Calculations with PBE in CP2K 2026.2 are used to find which of 10 crystals that contain barium reaches a volume per atom of 22.660 Å³, within 0.300 Å³. We go through the candidates one by one.

The mean atomic mass is already known for every candidate. It is listed below.

| candidate | mean atomic mass (u) |
|---|---|
| BaLi4N2 (I4_1/amd) | 27.6 |
| BaF2 (fluorite) | 58.4 |
| Ba2ScNbO6 (P4/mmm) | 50.9 |
| BaPd2As2 (P4/mmm) | 100.0 |
| BaSrRuO4 (I4mm) | 55.7 |
| BaSiO3 (Amm2) | 42.7 |
| BaSnO3 (cubic perovskite) | 60.8 |
| BaY2CuO5 (Immm) | 51.0 |
| Ba2CaIrO6 (Fm-3m) | 60.3 |
| Ba2ZrVO6 (P4/mmm) | 51.3 |

Among crystals that contain barium, a higher mean atomic mass has mostly gone with a larger volume per atom in earlier results. This helps us decide which candidate to try.

Our first calculation is for BaSrRuO4. The volume per atom is 14.971 Å³. The value is below the target. We therefore choose BaPd2As2, which has a higher mean atomic mass of 100.0 u, and obtain 22.838 Å³. The calculation for BaPd2As2 gives 22.838 Å³, which is close enough. This is the answer.